We look for the biaxial strain in the (0001) plane that gives CdCl2 (R-3m) a mean nearest-neighbour distance of 2.661 Å, within 0.001 Å. Each run is a PBE+D3(BJ) calculation in the unnamed code. Runs were possible at a fixed set of settings only. These were -1, 0, +1 and +2 %.

At 0 %, the calculation gives 2.652 Å.

The current value is too low. Here the physics helps, since stretching a crystal usually moves its atoms apart. The next setting is therefore +2 %. It gives 2.668 Å.

A linear estimate from the last two results points to about +1.1 %. We run the closest setting, +1 %, and get 2.660 Å.

That is within the tolerance, and the search ends.